The question is which of 13 hafnium-doped crystals that contain oxygen has a substitution energy of 1.483 eV, within 0.090 eV. We calculate the substitution energy for one candidate at a time, with MACE-MPA-0 in MACE 0.3.16. The following table gives, for each candidate, the change in volume per atom as found in earlier calculations.

| candidate | crystal structure | defect | change in volume (%) |
|---|---|---|---|
| Y3TaO7 | Cmcm | Hf-doped, cell of 44 atoms | -1.3 |
| Mg2TiGeO6 | R3 | Hf-doped, cell of 40 atoms | 1.2 |
| La2O3 | P-3m1 | Hf-doped, cell of 30 atoms | -2.8 |
| TiO2 | I4_1/amd | Hf-doped, cell of 30 atoms | 2.0 |
| Zr2SiGeO8 | I-4 | Hf-doped, cell of 24 atoms | -0.8 |
| Ba2ZrO4 | I4/mmm | Hf-doped, cell of 35 atoms | -0.5 |
| LaLuO3 | P3m1 | Hf-doped, cell of 30 atoms | -0.8 |
| In2Si2O7 | C2/m | Hf-doped, cell of 33 atoms | 0.1 |
| ScAl2InO6 | R3 | Hf-doped, cell of 40 atoms | 0.7 |
| Sr2TiTaO6 | P4/mmm | Hf-doped, cell of 40 atoms | 1.6 |
| Ba2ZrTiO6 | Fm-3m | Hf-doped, cell of 40 atoms | -0.4 |
| ZrO2 | Pca2_1 | Hf-doped, cell of 24 atoms | -0.6 |
| ScTaO4 | P2/c | Hf-doped, cell of 24 atoms | -0.1 |

The choice is guided by earlier results for hafnium-doped crystals that contain oxygen. In those, crystals with a larger change in volume per atom mostly show a lower substitution energy. We begin with Hf-doped TiO2. Result: -1.445 eV. Too low. The next candidate should have a smaller change in volume per atom, so we take Hf-doped ScTaO4, whose change in volume per atom is -0.1 %. Result: 0.013 eV. The result is below the target. We therefore choose a candidate with a smaller change in volume per atom, namely Hf-doped Y3TaO7 (-1.3 %), and obtain 1.425 eV. This crystal is therefore the one we were looking for, and the search ends after three runs.